Find the pressure for which the change in volume per atom of LaScO3 (I4/mcm) equals -4.9 %, within 0.2 %. The calculations use SevenNet-0+D3(BJ) and run in SevenNet. Only the following settings can be computed: 2.5, 5, 7.5 and 10 GPa.

The first setting is 7.5 GPa. The value there is -4.4 %.

The value exceeds the target. A second point is needed to see the trend. At 10 GPa we get -5.6 %. Compare the neighbouring settings 7.5 GPa and 10 GPa. One result lies above -4.9 % and one below. Neither is within the tolerance, so no setting fits. The nearer result belongs to 7.5 GPa: -4.4 %. A straight line between them meets the target at about 8.5 GPa.